## The c-axis lattice thermal conductivity at 300 K of CdZnS2 (P-4m2) as we varied the pressure

The question was at which pressure the c-axis lattice thermal conductivity at 300 K of CdZnS2 (P-4m2) would reach 11.9 W/(m K), within 0.1 W/(m K), and we answered it with PBEsol calculations in VASP 6.6.1. Only the settings 0, 0.5, 1 and 2 GPa are admissible for the calculations.

Our first try was at 0 GPa, which came out at 13.7 W/(m K).

That first run, at the outermost setting, gave a value that was too high. Nothing lay past it, so we went the other way to 1 GPa, and the result was 13.1 W/(m K).

We were moving the right way without getting there yet, so we pushed on to 2 GPa and got 11.9 W/(m K).

That was within the tolerance, so we stopped there.